## A search among crystals of space group R-3m for a chosen effective hole mass

The task here is to find, among 8 crystals of space group R-3m, a crystal whose effective hole mass is 1.98 mₑ within 0.07 mₑ. Each candidate is calculated in turn with PBE in FLEUR. The crystal structures used here had been relaxed beforehand with PBEsol. The following table gives the band gap for each candidate. All values come from earlier calculations.

```json
[
  {"candidate": "Li5BrCl4", "band gap (eV)": 5.28},
  {"candidate": "LiSbSe2", "band gap (eV)": 0.58},
  {"candidate": "HfTiO4", "band gap (eV)": 1.54},
  {"candidate": "Ag2HCl", "band gap (eV)": 0.31},
  {"candidate": "SiGe", "band gap (eV)": 0.42},
  {"candidate": "CdPbS2", "band gap (eV)": 0.83},
  {"candidate": "CsLuF4", "band gap (eV)": 6.36},
  {"candidate": "KLuS2", "band gap (eV)": 2.23}
]
```

For crystals of space group R-3m, earlier results indicate that the effective hole mass is mostly larger where the band gap is larger. The choice of candidates follows this trend.

The search opens with Ag2HCl, which gives 0.08 mₑ.

This is too low, so the next candidate should have a larger band gap. We take Li5BrCl4, with a band gap of 5.28 eV, and obtain 0.84 mₑ.

Since the value is too low, we choose CsLuF4, which has a larger band gap of 6.36 eV. The calculation yields 3.88 mₑ.

The outcome of this search is negative. Judging from the values already obtained and from the rule that guided the choice of candidates, the crystal sought would have a band gap somewhere between 5.28 eV and 6.36 eV. Among the candidates not yet tried, there is none in this range. The closest value we obtained was 0.84 mₑ, for Li5BrCl4.